### Finding the pressure that gives MoP (WC type) the wanted transverse speed of sound

Here we search for the pressure at which the transverse speed of sound of MoP (WC type) equals 4.538 km/s to within 0.006 km/s, using PBEsol in VASP. The workflow supports runs at 0, 2, 4, 6 and 8 GPa and at no other settings.

To begin with, we calculate at 0 GPa and get 4.424 km/s. A first run at the outermost setting gave a value that was too low. The only way to go from there is toward the other end, so we tried 2 GPa next and got 4.455 km/s. A linear estimate based on the last two runs gives about 7.4 GPa. The closest available choice is 8 GPa, which yields 4.537 km/s. That is inside the tolerance for a target of 4.538 km/s, so we stop after three runs.